This example shows how to search 11 crystals that contain zinc for a volume per atom of 12.559 Å³, to within 0.700 Å³, by calculating the volume per atom of one candidate at a time with PBEsol in the unnamed code.

We can make use of the mean atomic mass, which is known for every candidate and given in this table.

```
candidate     structure  mean atomic mass (u)
Mg2ZnHgTe3S          Cm                 91.18
Zn4Te2SeS          P3m1                 78.47
Zn2SeS            I-42d                 60.45
Zn2Hg3Pb3Se8       Cmm2                124.12
MgZnGeSnO6           R3                 37.70
Zn2GaIn3O8         R-3m                 48.07
ZnCd3SeS3          Imm2                 72.22
Zn2Cd2TeSe2S       P3m1                 84.15
MgZnTeSe             Cc                 74.06
ZnNi             P4/mmm                 62.04
ZnCoTe2           P-4m2                 94.88
```

A helpful pattern from earlier results on crystals that contain zinc is that a higher mean atomic mass usually comes with a larger volume per atom. We follow it when choosing.

The search starts with MgZnTeSe, for which we obtain 27.213 Å³. The result is above the target, so the next candidate should have a lower mean atomic mass. We choose MgZnGeSnO6, with 37.70 u, and get 10.639 Å³. A linear estimate from the last two results suggests a mean atomic mass of about 41.91 u. Among those left, Zn2GaIn3O8 is nearest at 48.07 u. Its result is 12.107 Å³. This is close enough, so this crystal is our answer after three runs.